Target Fermi velocity in crystals that contain gold

Which of 10 crystals that contain gold has a Fermi velocity within 0.300 ×10⁵ m/s of 8.992 ×10⁵ m/s? Candidates are calculated one by one with revTPSS in VASP. All structures had previously been relaxed with PBEsol.

The candidates and their known mean atomic mass are as follows.

```
candidate,mean atomic mass (u)
InCuAu2 (Pmmm),143
GaFe2Au (Heusler),95
Ni3Au (Pmmm),93
InAu2Pd (Pmmm),154
AgAu2Sn (F-43m),155
LuInAu2 (Heusler),171
InNiAu2 (Pmmm),142
ZnAu (CsCl type),131
InAgAu2 (Pmm2),154
FeCoAuPd (Pmmm),105
```

To steer the search, the trend from earlier results for crystals that contain gold is used. Where the mean atomic mass is higher, the Fermi velocity is mostly higher as well.

For the first candidate, InAu2Pd, the Fermi velocity comes out as 6.502 ×10⁵ m/s.

The value falls short of the target, so the search moves to a higher mean atomic mass. LuInAu2, at 171 u, gives 8.958 ×10⁵ m/s.

The value falls inside the tolerance. This is the crystal the search was for.